# Search for a wanted band gap among crystals that contain fluorine

This memo describes a search among 15 crystals that contain fluorine for a crystal whose band gap is 5.210 eV, within 0.300 eV. Each candidate is calculated in turn with vdW-DF-cx in SIESTA 5.4.2. Earlier calculations give the formation energy of each candidate, as listed below.

| candidate | structure | formation energy (eV/atom) |
|---|---|---|
| CsSrF3 | R-3c | −3.71 |
| BaHgAsF | P4/nmm | −1.97 |
| BaZnAsF | P4/nmm | −2.05 |
| Ba2CuO2F | R-3m | −2.54 |
| Na2AgPdF6 | Fm-3m | −1.92 |
| WMoN2F2 | P-6m2 | −0.56 |
| Cu2AsF | P-4m2 | −0.36 |
| K2PdF4 | I4/mmm | −2.24 |
| CaSnF6 | Fm-3m | −3.05 |
| CdCoF4 | Cmmm | −1.98 |
| KAl2TlF8 | Cmmm | −3.40 |
| CaZrF6 | Fm-3m | −3.93 |
| ScVF6 | P-31m | −3.34 |
| CaHfF6 | Fm-3m | −3.97 |
| LiAlF4 | P-43m | −3.30 |

For crystals that contain fluorine, earlier results indicate that the band gap is mostly smaller where the formation energy is higher. The choice of candidates follows this trend.

The first candidate is CaZrF6, and its band gap comes out at 6.817 eV. The result is above the target. We therefore move to a crystal with a higher formation energy, namely ScVF6 (−3.34 eV/atom), which gives 0.000 eV. From the last two results, a straight line reaches the target at a formation energy of roughly −3.79 eV/atom. The remaining candidate closest to this is CsSrF3, at −3.71 eV/atom, and it gives 6.602 eV. A linear estimate puts the target at a formation energy of about −3.63 eV/atom. Of the remaining crystals, KAl2TlF8 comes closest with −3.40 eV/atom, and its calculation gives 5.095 eV. The result lies within the tolerance, which makes this the crystal the search set out to find.